At which pressure does the lattice parameter b of TaSiSnC (Pmm2) reach 2.979 Å, within 0.010 Å? PBE calculations in GPAW answer this. No setting other than 0, 5, 10 and 20 GPa can be run.

A first calculation at 0 GPa yields 3.101 Å. So far the result is too high, and pressure usually shortens the lattice parameters. The search therefore moves to 10 GPa and obtains 2.975 Å. The result is close enough to 2.979 Å, and the search ends here.